# Finding the thickness of a film with (110) faces at which PbS (rock salt) reaches a target surface energy

We determine at what thickness of a film with (110) faces the surface energy of PbS (rock salt) comes to 0.49 J/m² within a tolerance of 0.01 J/m². The calculations are carried out with PBEsol in Quantum ESPRESSO. Only the settings 6.3, 10.4, 14.6 and 18.8 Å are admissible in the runs, which means that the search proceeds over these values alone.

The search opens with a run at 6.3 Å, which gives 0.66 J/m². With the first run placed at the outermost setting and its result above the target, every remaining candidate lies on one side. The next step is 14.6 Å, and it gives 0.51 J/m². The last step went in the right direction but not far enough, so we continue further to 18.8 Å, which gives 0.49 J/m². With this value inside the tolerance, the search is complete after three runs.

For reference, all runs are summarized below in the order in which they were made.

| thickness (Å) | surface energy (J/m²) |
|---|---|
| 6.3 | 0.66 |
| 14.6 | 0.51 |
| 18.8 | 0.49 |